We seek the strain along [100] under uniaxial stress at which AlGaIn4N6 (Cm) has a density of 6.558 g/cm³, within 0.005 g/cm³. The answer comes from PBEsol calculations in Quantum ESPRESSO. We can compute results at -3.6, -2.4, -1.2 and 0 %, and at no other setting.

A first run at 0 % gives 6.463 g/cm³.

A value that is too low calls for a change of setting. Since stretching a crystal usually lowers its density, the change went toward -1.2 %. This gave 6.494 g/cm³.

The last two runs suggest, on a straight line, about -3.7 %. So the next run is at -3.6 %, the nearest setting. It gives 6.559 g/cm³.

The result lies within the tolerance. No further runs are needed.